At which biaxial strain in the (001) plane does the strain normal to the plane of HfTiGe2 (Pmma) reach -1.8 %, within 0.2 %? Calculations with PBE in VASP 6.6.1 answer this. We can compute the crystal only at -1.5, -0.75, +0.75 and +1.5 %.

Starting at -0.75 %, we get 0.7 %.

The current value is too high. It is known that a crystal that is stretched in a plane usually gets thinner across it, so the search shifts to +0.75 % and finds -0.8 %.

Drawing a straight line through the two latest points puts the target near +1.75 %. At +1.5 %, the nearest setting we can use, the value is -1.8 %.

The value falls inside the tolerance around the target, which ends the search after three runs.

Every run mentioned so far appears in the table below, listed in the order it took place.

\begin{tabular}{lr}
\hline
strain (\%) & normal strain (\%) \\
\hline
-0.75 & 0.7 \\
0.75 & -0.8 \\
1.5 & -1.8 \\
\hline
\end{tabular}